The task was to find the strain along [001] under uniaxial stress that brought the density of Bi2SeO2 (I4/mmm) to 9.44 g/cm³, within 0.01 g/cm³. Each run was a PBEsol calculation done in SIESTA. We could only run calculations at -1.5, -0.75, 0, +0.75 and +1.5 %, so we limited the search to these settings.

We began with a run at 0 %, which gave 9.36 g/cm³.

We were too low at this stage. Since stretching a crystal usually lowers its density, we moved to -1.5 %, on the side that should correct this. That run gave 9.44 g/cm³.

Since this was close enough to the target of 9.44 g/cm³, no further runs were needed.